# Selection of a candidate from crystals that contain yttrium on the basis of Debye temperature

The aim of this search is to identify, among 13 crystals that contain yttrium, one whose Debye temperature equals 387.2 K to within 20.0 K. Each candidate was calculated individually with UPET at the PET-OMAD-S level. For all candidates, the mean atomic mass is available beforehand, as listed below.

```
candidate	structure	mean atomic mass (u)
LaYRu6B4	P6/mmm	73.12
La3YS4	Pm-3m	79.23
LaYNb2O8	C2	45.13
YTaB4	Pmmm	52.18
Y3In2Ag	P-3m1	100.70
Y2BiAs	P4/mmm	115.43
YScAl2N4	P2/m	30.48
YNbV5Sn6	Cmm2	88.37
YAgSb2	P4/nmm	110.07
Y4CuIr3	Im-3m	124.48
KYTe2	R-3m	95.80
YAlN2	Ima2	35.98
Y2ScGaN4	R-3m	43.56
```

Earlier results for crystals that contain yttrium show that those with a higher mean atomic mass mostly have a lower Debye temperature, and this trend was used to guide the choice of candidates.

We began with YAgSb2, obtaining a Debye temperature of 245.4 K. Since the result is too low, a candidate with a lower mean atomic mass was selected, namely YNbV5Sn6 (88.37 u), which gives 397.3 K. This is the crystal sought, identified after two runs.